## Searching crystals of space group C2 that contain carbon for a target Young's modulus

The question is which of 9 crystals of space group C2 that contain carbon has a Young's modulus of 53.8 GPa, within 10.0 GPa. The Young's modulus is calculated with PET-OMAD-S in UPET, one candidate at a time. For each candidate, the formation energy is known from earlier calculations and appears in the following table.

| candidate | formation energy (eV/atom) |
|---|---|
| NbW2CN2 | -0.6295 |
| Ge4Sn5PbC2 | 0.5049 |
| Si8Ge2SnC | 0.1504 |
| Ge4SnPb5C2 | 0.7281 |
| Ti3MoSi2C6 | 0.0293 |
| Si6GeSn4C | 0.2504 |
| Si3GeSnC3 | 0.2405 |
| TaNbC2 | -0.6633 |
| Zr2HfCN2 | -1.6878 |

Earlier results for crystals of space group C2 that contain carbon show that those with a higher formation energy mostly have a lower Young's modulus, and this guides the choice of candidates.

Zr2HfCN2 comes first and gives 372.2 GPa. Since the result exceeds the target, the next choice is Ti3MoSi2C6, whose formation energy of 0.0293 eV/atom is higher. It yields 165.4 GPa. With the result above the target, the search moves to a higher formation energy and takes Ge4Sn5PbC2 (0.5049 eV/atom), which gives 67.8 GPa. A linear estimate from the last two results places the target near a formation energy of 0.5731 eV/atom. The closest remaining candidate is Ge4SnPb5C2 (0.7281 eV/atom), which yields 50.9 GPa. With this result the crystal sought is found, and no further candidates are examined.